This workflow searches 8 crystals of space group I-4m2 for a maximum zone-centre phonon frequency without LO shift of 945.8 cm⁻¹, accepting results within 20.0 cm⁻¹. Each candidate is calculated in turn with PBEsol in Quantum ESPRESSO. Values of bulk modulus from earlier calculations are available for all candidates:

| candidate | bulk modulus (GPa) |
|---|---|
| MgZn2O3 | 137 |
| Mg3Se2S | 51 |
| SiGeSn2O8 | 198 |
| GaIn2Sb3 | 46 |
| GaB2PN2 | 214 |
| ZrHfO4 | 188 |
| YSc2InN4 | 188 |
| ZrGeO4 | 180 |

The choice of candidate is guided by earlier results for crystals of space group I-4m2: in these, the bulk modulus and maximum zone-centre phonon frequency without LO shift mostly rise together, so a higher bulk modulus points to a higher maximum zone-centre phonon frequency without LO shift. For the first candidate, GaIn2Sb3, the result is 201.1 cm⁻¹. As the value falls short of the target, a crystal with a higher bulk modulus is chosen next. This is SiGeSn2O8, at 198 GPa, and the result is 951.0 cm⁻¹. This crystal meets the target of 945.8 cm⁻¹, which concludes the search after two runs.